# Candidates among crystals that contain antimony for a required Young's modulus

The question is which of 11 crystals that contain antimony has a Young's modulus of 36 GPa, within 2 GPa. Candidates were calculated one after another with PET-OMAD-S using UPET. Values of the mean nearest-neighbour distance, obtained in earlier calculations, are available for all candidates and are listed below.

| candidate | mean nearest-neighbour distance (Å) |
|---|---|
| Bi2Sb2Te5Se (Cm) | 2.989 |
| GaIn2SbAs2 (P3m1) | 2.585 |
| Ga5BiSb4 (I-4m2) | 2.657 |
| In3BSb4 (P-43m) | 2.515 |
| InNiSb (half-Heusler) | 2.685 |
| Ga4SbAs2P (R3m) | 2.441 |
| Ba4BiSb (I4mm) | 3.548 |
| HgSiSb2 (R3m) | 2.630 |
| In7Au4Sb (P-43m) | 2.832 |
| Al8In2Sb5P5 (Cm) | 2.465 |
| Al3GaSb4 (P-4m2) | 2.659 |

Among crystals that contain antimony, a larger mean nearest-neighbour distance has been found in earlier results to go mostly with a lower Young's modulus, and the choice of candidates was guided accordingly.

A value of 61 GPa was obtained for the first candidate, GaIn2SbAs2. Too high a result led to the choice of a crystal with a larger mean nearest-neighbour distance, namely Bi2Sb2Te5Se (2.989 Å), which yielded 42 GPa. This result is too high, so a candidate with a larger mean nearest-neighbour distance was taken next: Ba4BiSb, with a mean nearest-neighbour distance of 3.548 Å. It gave 35 GPa. The result matches the target of 36 GPa, and the search among the crystals was ended.